The question was which of 10 crystals of space group P31m that contain nitrogen had a lattice parameter a of 5.1351 Å, within 0.0800 Å. We calculated the lattice parameter a one candidate at a time, with MACE-MPA-0 in MACE 0.3.16.

The mean atomic mass did not need calculating. It was known for all candidates, as follows.

| candidate | mean atomic mass (u) |
|---|---|
| In6As5N | 89.79 |
| In6P5N | 71.48 |
| ScIn2B3N6 | 32.59 |
| Ga3B2SbAs3N3 | 51.61 |
| In6Sb5N | 109.31 |
| Sc3Al3Ga5BN12 | 30.97 |
| Hf3WMo2C3N3 | 82.44 |
| HfAlN | 73.16 |
| ScAl2B3N6 | 17.95 |
| Ga6As3P2N | 59.92 |

The choice followed earlier results for crystals of space group P31m that contain nitrogen. In these, the lattice parameter a was mostly larger where the mean atomic mass was higher.

First came In6As5N. Its lattice parameter a was 7.3169 Å. That was too high. So a crystal with a lower mean atomic mass came next: ScIn2B3N6, with 32.59 u. It gave 5.1920 Å. This was the one. It met the target of 5.1351 Å, and the search ended after two runs.